## Solution sheet: strain along [001] under uniaxial stress and the transverse strain of ZrHf3O8 (Amm2)

At which strain along [001] under uniaxial stress does the transverse strain of ZrHf3O8 (Amm2) reach -0.207 %, within 0.020 %? Calculations with PBEsol in Quantum ESPRESSO answer this. The choice of setting is limited to -2, -1, +1 and +2 %.

We begin at -1 % and get 0.113 %. The current value is too high. Physics tells us that a crystal that is stretched in one direction usually shrinks across it. This points to +1 %, which gives -0.107 %.

From the last two runs, a straight line puts the target at about +1.9 %. The nearest setting is +2 %. There we get -0.207 %. This is within the tolerance of the target value. We stop here after three runs.